Screening crystals that contain mercury for a target band gap

There are 10 crystals that contain mercury. We need one with a band gap of 0.521 eV within 0.040 eV. Each candidate is run separately with r2SCAN+rVV10 in the unnamed code. Structures were not relaxed in these runs. They had been relaxed earlier with PBEsol.

The search starts from the known mean atomic mass of each crystal, listed here.

<table>
<tr><th>candidate</th><th>structure</th><th>mean atomic mass (u)</th></tr>
<tr><td>Mg2ZnHgS4</td><td>Cm</td><td>55.35</td></tr>
<tr><td>ZnHgPb2S4</td><td>Cm</td><td>101.08</td></tr>
<tr><td>Ba2CrHgS4</td><td>P4/mmm</td><td>81.94</td></tr>
<tr><td>Hg3SeS2</td><td>P-3m1</td><td>124.14</td></tr>
<tr><td>CdHg4Te4Se</td><td>R3m</td><td>150.41</td></tr>
<tr><td>ZnHg3Te2Se2</td><td>Cm</td><td>135.04</td></tr>
<tr><td>ZnHgSeS</td><td>R3m</td><td>94.25</td></tr>
<tr><td>Ti4HgPbC2</td><td>P-6m2</td><td>77.91</td></tr>
<tr><td>ZnCd2HgS4</td><td>Cm</td><td>77.38</td></tr>
<tr><td>Hg5Se2S3</td><td>Cm</td><td>125.71</td></tr>
</table>

Guide for the choice: among crystals that contain mercury, a higher mean atomic mass has mostly come with a smaller band gap in earlier results.

1. Run 1 is ZnCd2HgS4. The band gap comes out at 0.836 eV.
2. The result is above target. We move to a higher mean atomic mass and pick ZnHgSeS (94.25 u). Result: 0.234 eV.
3. A straight line through the last two results puts the target at a mean atomic mass of about 86.21 u. Of those left, Ba2CrHgS4 comes nearest (81.94 u). It gives 0.697 eV.

The search ends here without a match. The expected mean atomic mass lies between 81.94 u and 94.25 u. This follows from the data collected and the rule used to pick candidates. The untried candidates all lie outside this range. Ba2CrHgS4 came closest, with 0.697 eV.